This section searches 8 crystals that contain nickel for a volume per atom of 16.88 Å³ ± 0.30 Å³. Calculations use PBE in VASP, one candidate at a time. Mean atomic mass is already known for each candidate:

| candidate | structure | mean atomic mass (u) |
|---|---|---|
| MnNiO3 | R-3 | 32 |
| Al4CoNi | R-3m | 38 |
| NiO | zinc blende | 37 |
| Ti3Ni2Pt3 | Ibam | 106 |
| Sm11In9Ni4 | Cmmm | 122 |
| Y4Al16Co2Ni | P4/mmm | 42 |
| Ca2Ni3Ge2 | Pmma | 57 |
| Ca5Ni9As7 | P-6 | 60 |

In earlier results for crystals that contain nickel, mean atomic mass and volume per atom mostly rise together: a higher mean atomic mass means a larger volume per atom. This informs which candidate is tried.

1. NiO is calculated first. Result: 11.27 Å³.
2. Since the value is below the target, Ca5Ni9As7 is chosen for its higher mean atomic mass (60 u). Result: 16.87 Å³.

This is the crystal being searched for, and the search ends.